Among 12 films that contain oxygen, a crystal with an ionisation energy of 5.7 eV, within 0.1 eV, was sought. Candidates were calculated one after another using HSE06@PBE in GPAW 26.7.0. Before these calculations, the structures had been relaxed with r2SCAN.

Earlier calculations had already given band gap for every candidate. These values are listed below.

```json
[
  {"candidate": "Mg4Zn3O7(100)", "crystal structure": "C2/m", "film": "9.5 Å", "band gap (eV)": 3.33},
  {"candidate": "Al4GeO8(001)", "crystal structure": "C2/m", "film": "15.1 Å", "band gap (eV)": 3.95},
  {"candidate": "LaLuO3(11-20)", "crystal structure": "P3m1", "film": "3.7 Å", "band gap (eV)": 4.38},
  {"candidate": "CaSO4(100)", "crystal structure": "Cmcm", "film": "10.5 Å", "band gap (eV)": 7.47},
  {"candidate": "LiBO2(010)", "crystal structure": "P2_1/c", "film": "10.9 Å", "band gap (eV)": 6.92},
  {"candidate": "RbO(100)", "crystal structure": "Immm", "film": "12.5 Å", "band gap (eV)": 2.44},
  {"candidate": "Na2Be2O3(001)", "crystal structure": "P2_1/c", "film": "9.8 Å", "band gap (eV)": 4.63},
  {"candidate": "AlInO3(11-20)", "crystal structure": "R3c", "film": "10.3 Å", "band gap (eV)": 3.38},
  {"candidate": "SnO2(0001)", "crystal structure": "P3_221", "film": "8.4 Å", "band gap (eV)": 3.47},
  {"candidate": "Zn2SnO4(010)", "crystal structure": "Pbam", "film": "4.9 Å", "band gap (eV)": 3.42},
  {"candidate": "LiNbO3(11-20)", "crystal structure": "R3c", "film": "10.3 Å", "band gap (eV)": 5.12},
  {"candidate": "MgZn2O3(010)", "crystal structure": "Imm2", "film": "9.7 Å", "band gap (eV)": 3.51}
]
```

Among films that contain oxygen, a larger band gap had mostly gone with a higher ionisation energy in earlier results, and the choice was guided by this.

The search began with Na2Be2O3(001), whose ionisation energy came out as 6.0 eV. To bring the value down toward the target, LaLuO3(11-20) was taken next for its smaller band gap of 4.38 eV. The result was 5.8 eV. This crystal was within the tolerance of the target, and the search ended after two runs.